At which strain along [0001] under uniaxial stress does the band gap of SnSe2 (CdI2 type) come to 0.60 eV, within 0.01 eV? Calculations with G0W0@PBE in VASP are used to answer this. Structures used here come from an earlier relaxation with PBE+D3(BJ). Only the settings -2.25, -1.5, -0.75 and 0 % were available for the runs.

The search begins at −0.75 %, with a result of 0.66 eV.

Since the value is above the target and a single run gives no direction, a second run follows at −2.25 %, giving 0.53 eV.

The last two runs, joined by a straight line, point to about −1.44 %. The run is made at −1.5 %, the nearest available setting, with a result of 0.60 eV.

That result lies close enough to 0.60 eV, so no further run is needed.

The table that follows gives every run in the sequence in which it was carried out.

<table>
<tr><th>strain (%)</th><th>band gap (eV)</th></tr>
<tr><td>−0.75</td><td>0.66</td></tr>
<tr><td>−2.25</td><td>0.53</td></tr>
<tr><td>−1.5</td><td>0.60</td></tr>
</table>